This search asks which of 9 crystals of space group Cmmm has an effective hole mass of 0.319 mₑ to within 0.070 mₑ. Candidates are calculated one by one with PBEsol, using VASP. From earlier calculations, the candidates have the following band gaps.

\begin{tabular}{lr}
\hline
candidate & band gap (eV) \\
\hline
Li2YTe2F & 0.404 \\
CaMgC4 & 1.683 \\
HfSnO4 & 2.290 \\
HfSiSn2O8 & 2.172 \\
Mg6Te5Se & 0.518 \\
Cs2Pb2IBr5 & 1.460 \\
Sc4Al2GaInN8 & 0.777 \\
ScTaO4 & 2.538 \\
YTaO4 & 2.680 \\
\hline
\end{tabular}

In earlier results for crystals of space group Cmmm, a larger band gap usually came with a larger effective hole mass. The search makes use of this.

We start with ScTaO4, which gives 2.125 mₑ. The result is above the target. Next is Sc4Al2GaInN8, with a smaller band gap of 0.777 eV, which gives 0.282 mₑ. The search ends here, since this crystal is the one sought.